# Which biaxial strain in the (001) plane gives the target mean nearest-neighbour distance for TiNbMoSi6 (P2)

Using MACE with MACE-MPA-0, I looked for the biaxial strain in the (001) plane at which the mean nearest-neighbour distance of TiNbMoSi6 (P2) came to 2.5468 Å, allowing a deviation of 0.0020 Å. I was limited to runs at 0, +0.75, +1.5 and +2.25 %, so no intermediate settings were tried.

Starting at +1.5 %, I got 2.5765 Å. Since stretching a crystal usually moves its atoms apart and the current value was too high, the next run went to 0 %. That run gave 2.5469 Å. With that run inside the tolerance, the search was complete after two runs.